Using MACE-MPA-0 in MACE, we look for the share of Sb replaced by Sn at which the lattice parameter c of SrInCdSb2 (P3m1) equals 7.661 Å to within 0.009 Å. Keep in mind that calculations are available only at 0, 8.33, 16.67 and 25 %, so the answer has to be one of these settings.

A first run at 0 % gives 7.586 Å. A value that is too low at an extreme setting leaves only one direction open. Accordingly, 16.67 % was examined next, and it gave 7.719 Å.

Drawing a straight line through the last two results, we expect the target at about 9.4 %. The nearest setting we can use is 8.33 %, and it gives 7.656 Å. This meets the target of 7.661 Å within the tolerance, so no further runs are needed.